## Screening crystals that contain carbon for a specified band gap

Which of 12 crystals that contain carbon has a band gap of 1.1 eV, within 0.2 eV? The band gap is calculated with HSE06 in VASP, one candidate at a time. The structures used here were relaxed with r2SCAN in advance. The following table gives the known mean atomic mass of each candidate.

```json
[
  {"candidate": "CuAg2Se3C3N3", "structure": "Cm", "mean atomic mass (u)": 49.5},
  {"candidate": "YAl2CNO", "structure": "R-3m", "mean atomic mass (u)": 30.8},
  {"candidate": "Al2AsCNO", "structure": "R-3m", "mean atomic mass (u)": 28.5},
  {"candidate": "Si6Ge2Sn3C", "structure": "Cm", "mean atomic mass (u)": 56.8},
  {"candidate": "GeC3O8", "structure": "C2", "mean atomic mass (u)": 19.7},
  {"candidate": "LuAl2CNO", "structure": "R-3m", "mean atomic mass (u)": 45.2},
  {"candidate": "ZrNbWC3", "structure": "P3m1", "mean atomic mass (u)": 67.3},
  {"candidate": "NaCNO", "structure": "R3m", "mean atomic mass (u)": 16.3},
  {"candidate": "Ta2NbC3", "structure": "P-3m1", "mean atomic mass (u)": 81.8},
  {"candidate": "SiP2C", "structure": "P1", "mean atomic mass (u)": 25.5},
  {"candidate": "Ga2In3Tl3C6", "structure": "Pm", "mean atomic mass (u)": 83.5},
  {"candidate": "ScAl3C3", "structure": "P6_3/mmc", "mean atomic mass (u)": 23.1}
]
```

For crystals that contain carbon, earlier results link a higher mean atomic mass to a smaller band gap in most cases. The choice follows this rule. The first candidate is GeC3O8, with a band gap of 6.5 eV. The value lies above the target, so Ta2NbC3 is chosen for its higher mean atomic mass, 81.8 u. It yields 0.0 eV. The last two results, joined by a straight line, suggest a mean atomic mass of about 71.3 u. The nearest candidate still available is ZrNbWC3 at 67.3 u. It gives 0.0 eV. The result lies below the target, so Si6Ge2Sn3C is tried next, as its mean atomic mass is lower (56.8 u). It gives 0.0 eV. The value lies below the target, so LuAl2CNO is chosen for its lower mean atomic mass, 45.2 u. It yields 1.1 eV. This is within the tolerance, and the search stops at this crystal after five runs.